# Matching a wanted elastic constant C11 across crystals with the rock-salt structure

The task: find one of 9 crystals with the rock-salt structure whose elastic constant C11 is 196.8 GPa, within 10.0 GPa. We calculate candidates one by one with PBEsol in GPAW. Earlier calculations give the mean nearest-neighbour distance of each candidate. The table lists them.

```
candidate  mean nearest-neighbour distance (Å)
LaAs                                      3.06
VC                                        2.06
RbH                                       2.96
LuBi                                      3.07
CuSe                                      2.53
LaS                                       2.90
YN                                        2.42
ScC                                       2.32
KBr                                       3.27
```

Earlier data on crystals with the rock-salt structure show a trend. Those with a larger mean nearest-neighbour distance mostly have a lower elastic constant C11. We let this trend guide the search.

The search begins with LaAs, at an elastic constant C11 of 170.1 GPa. The value falls short. We choose RbH, whose mean nearest-neighbour distance of 2.96 Å is smaller. The calculation yields 28.9 GPa. RbH breaks the rule of thumb. Its result moves away from the target. The mean nearest-neighbour distance alone does not decide. We continue. We need a higher value, so we move to a smaller mean nearest-neighbour distance. CuSe has 2.53 Å and gives 201.6 GPa. So this crystal is the one we want. The search ends.